## Searching among crystals that contain tungsten for a wanted band gap

Using HSEsol in VASP, we calculate the band gap of one candidate at a time, looking among 8 crystals that contain tungsten for one that gives 1.177 eV within 0.040 eV. Before these calculations, the crystal structures had been relaxed with a different method, rev-vdW-DF2. Each candidate's mean atomic mass is known in advance and appears in the table.

| candidate | mean atomic mass (u) |
|---|---|
| WSeS (P6_3mc) | 98.3 |
| NbReW2Te8 (Pmm2) | 139.0 |
| W3MoTe2Se6 (Pm) | 114.7 |
| W3MoSe3S5 (Pm) | 87.1 |
| NbReW2S8 (Pmm2) | 75.3 |
| NbReW2Se8 (Pmm2) | 106.5 |
| WMo3Te5Se3 (P3m1) | 112.2 |
| V2W2Te5Se3 (P3m1) | 112.0 |

Earlier results tell us something helpful about crystals that contain tungsten: those with a higher mean atomic mass mostly have a smaller band gap. We let this guide the search.

Starting with WMo3Te5Se3, we get a band gap of 0.520 eV.

Since the value falls short, we look for a lower mean atomic mass. W3MoSe3S5 has 87.1 u, and its result is 1.451 eV.

If the mean atomic mass and the result were linked by a straight line, the target would sit at about 94.5 u. We choose WSeS, whose mean atomic mass of 98.3 u is closest, and get 1.405 eV.

To bring the value down toward the target, we try NbReW2Se8, with a higher mean atomic mass of 106.5 u. The result is 1.178 eV.

We are now close enough to the target of 1.177 eV, and this crystal is the one we wanted.